Matching a set minimum optical phonon frequency within a group of crystals of two elements

Among 9 crystals of two elements, one with a minimum optical phonon frequency of 519.53 cm⁻¹ (tolerance 5.00 cm⁻¹) is sought. Each candidate is calculated in turn with r2SCAN in the unnamed plane-wave code. From earlier calculations, the candidates have the following bulk moduli.

| candidate | structure | bulk modulus (GPa) |
|---|---|---|
| CdTe | wurtzite | 40.12 |
| NbMo | P2_1/m | 221.78 |
| Al3Rh | Cu3Au type | 152.78 |
| TiB2 | P6/mmm | 260.73 |
| NbMo | Cmme | 218.92 |
| Nb3W5 | R32 | 256.66 |
| LaIn3 | Cu3Au type | 54.80 |
| AcN | wurtzite | 80.08 |
| Si3Sn | P-4m2 | 78.11 |

The choice is guided by earlier results for crystals of two elements: a higher bulk modulus mostly means a higher minimum optical phonon frequency.

Start with AcN: 64.83 cm⁻¹.

Below the target, so a higher bulk modulus is needed: TiB2, at 260.73 GPa, gives 519.42 cm⁻¹.

So this crystal is the one sought.